Finding the strain along [0001] under uniaxial stress at which the band gap of Bi2TeSe2 (R-3m) is 1.13 eV, within 0.01 eV, took several r2SCAN+D3(BJ) calculations in VASP 6.6.1, which I describe below. I should add that I can only run the calculations at 0, +1.2, +2.4 and +3.6 % and at nothing in between.

The first setting was 0 %, with a result of 0.99 eV.
Because the run at the end of the range already gave too low a value, the remaining candidates all lay on one side of it. Of those, +2.4 % was next, and it gave 1.12 eV.
Since this lies within the tolerance, the search was complete after two runs.